Searching crystals that contain zirconium for a target formation energy

To find a formation energy of −1.70 eV/atom within 0.10 eV/atom among 12 crystals that contain zirconium, the candidates are calculated one by one with AM05 in SIESTA 5.4.2. Earlier calculations provide the volume per atom for all candidates. These values are collected below.

| candidate | structure | volume per atom (Å³) |
|---|---|---|
| MgZr2As3Cl | P4/mmm | 21.67 |
| ZrHfTiSiSe8 | I-4 | 22.08 |
| ZrTi2Ta2N5 | Immm | 10.33 |
| Zr8SiCN6 | C2/m | 12.83 |
| Sr2ZrNbS2O4 | I4/m | 16.51 |
| ZrHfC2 | I4_1/amd | 12.48 |
| Ba2ZrSnO6 | P4/mmm | 14.53 |
| Zr2TiNbN4 | Pmmm | 10.97 |
| ZrO2 | P4_2/nmc | 11.18 |
| MgZr2N3Cl | P4/mmm | 13.60 |
| ZrO2 | P2_1/c | 11.71 |
| ZrAlPd | Imma | 16.74 |

Within crystals that contain zirconium, earlier results link a larger volume per atom to a higher formation energy in most cases. The candidates are chosen accordingly.

First, ZrHfC2 is calculated, giving a formation energy of −0.99 eV/atom.

This result is too high, so the next candidate has a smaller volume per atom: ZrTi2Ta2N5, with 10.33 Å³. It gives −1.72 eV/atom.

This crystal fulfils the condition, which concludes the search.